**Search for a target mean nearest-neighbour distance among crystals that contain phosphorus**

Which of 12 crystals that contain phosphorus has a mean nearest-neighbour distance of 2.50 Å, within 0.02 Å? The mean nearest-neighbour distance is calculated for one candidate at a time with PBE in VASP 6.6.1. Each candidate's mean atomic mass, known in advance, is given below.

| candidate | structure | mean atomic mass (u) |
|---|---|---|
| Ba3NiP2O | P4/mmm | 78.38 |
| Cs2AsPH4O8 | Pm | 31.48 |
| Ta4PBr | P4mm | 139.11 |
| LuCuPF | R3m | 72.12 |
| Al2In2SbAsP2 | Pmm2 | 67.78 |
| TiAlGa2P4 | Pm | 42.27 |
| Al2AsP | Pmmm | 39.96 |
| Zr4HfP3C2 | R-3m | 66.03 |
| Al6Sb2AsP3 | C2 | 47.77 |
| Ta3Nb3As2P4 | Cm | 91.28 |
| Cd3Cu3P4 | P-42m | 65.18 |
| BSbP2 | R3m | 48.63 |

The choice is guided by earlier results for crystals that contain phosphorus, in which the mean nearest-neighbour distance is mostly larger where the mean atomic mass is higher.

For Cd3Cu3P4, the first candidate, the mean nearest-neighbour distance comes out as 2.46 Å.

To raise the result, Al2In2SbAsP2, with a higher mean atomic mass of 67.78 u, is calculated next: 2.51 Å.

This crystal meets the criterion, and the search concludes after two runs.